Goal: a density of 3.54 g/cm³ for Si3N4 (I-43d), within 0.10 g/cm³, by varying the share of Si replaced by Ge. All runs use PET-OMAD-S+D3(BJ) in UPET. Each run must use one of the following settings: 0, 16.7, 66.7, 83.3 and 100 %.

At 16.7 %, the first calculation gives 3.96 g/cm³. The result lies above the target, and a single run gives no direction. The run at 0 % gives 3.51 g/cm³. With this result inside the tolerance, the search for 3.54 g/cm³ is complete. Interpolated setting for exactly 3.54 g/cm³: about 1.1 %.